## SrSnO3 (cubic perovskite): finding the pressure that gives a chosen density

For SrSnO3 (cubic perovskite), the density depends on the pressure. Runs with r2SCAN in GPAW are used to find where it equals 6.44 g/cm³, within 0.02 g/cm³. Calculations can be run only at the settings 0, 2.5, 5 and 10 GPa.

A first calculation at 0 GPa gives 6.34 g/cm³. The current value is too low. Since pressure raises the density, the setting should move accordingly. The next run uses 5 GPa. Its value is 6.52 g/cm³. A straight line through the last two runs reaches the target at about 2.8 GPa. The nearest available setting is 2.5 GPa, and it gives 6.43 g/cm³. This lies within the tolerance. The search ends here.